The aim of this search is to find which of 13 crystals that contain magnesium has a formation energy of −2.241 eV/atom, within 0.080 eV/atom. The formation energy is calculated for one candidate at a time with MACE-MPA-0 in MACE 0.3.16. Earlier calculations provide the volume per atom for every candidate, as set out in the following table.

```
candidate       structure  volume per atom (Å³)
KYMgN2              P-4m2                 21.09
MgHgO2              P-4m2                 15.01
MgPtO2               R-3m                 11.85
MgZnAlCuTe4           I-4                 30.25
Mg2ZnCdO4          P4/mmm                 11.03
MgGa2O4               R3m                 10.65
Mg7Se6S              Imm2                 26.57
CaMg2Hg3O6           C2/m                 15.16
Mg4ZnO5              I4/m                  9.74
Mg2Zn3CdSe6          P3m1                 25.93
Mg2Zn               P-62m                 19.88
Ca2MgS3                Cc                 28.49
Mg2Sn        antifluorite                 25.91
```

Earlier results for crystals that contain magnesium show that those with a larger volume per atom mostly have a higher formation energy, and this guides the choice of candidates.

The first candidate is Mg2Sn, whose formation energy comes out as −0.189 eV/atom. The last result is too high, so a crystal with a smaller volume per atom was taken next: Mg4ZnO5, with a volume per atom of 9.74 Å³. It gave −2.560 eV/atom. The last two results, taken on a straight line, point to a volume per atom of approximately 11.92 Å³. This is best matched among the remaining crystals by MgPtO2, with 11.85 Å³. The result was −1.615 eV/atom. From a linear estimate through the last two points, a volume per atom of about 10.45 Å³ is expected to meet the target. MgGa2O4, with 10.65 Å³, lies closest, and it gave −2.272 eV/atom. As this agrees with the target of −2.241 eV/atom, the crystal in question is the one sought, found after four runs.